### Finding the strain along [0001] under uniaxial stress that gives GaAlP2 (P3m1) the wanted uniaxial stress

We want to find the strain along [0001] under uniaxial stress at which GaAlP2 (P3m1) has a uniaxial stress of −1.091 GPa, within 0.300 GPa. The runs are done with PBE in VASP 6.6.1. Keep in mind that calculations are available only at -1.6, -0.8, +0.8 and +1.6 %, so the answer has to be one of these settings.

The first run, at +1.6 %, gives 2.505 GPa. So far the result is too high. Recall that more stretching needs more tensile stress. Following that, we try −0.8 % next and obtain −1.284 GPa.

That is close enough to the target of −1.091 GPa, and the search ends after two runs. The exact target of −1.091 GPa would lie at about −0.678 %, according to an interpolation between the runs.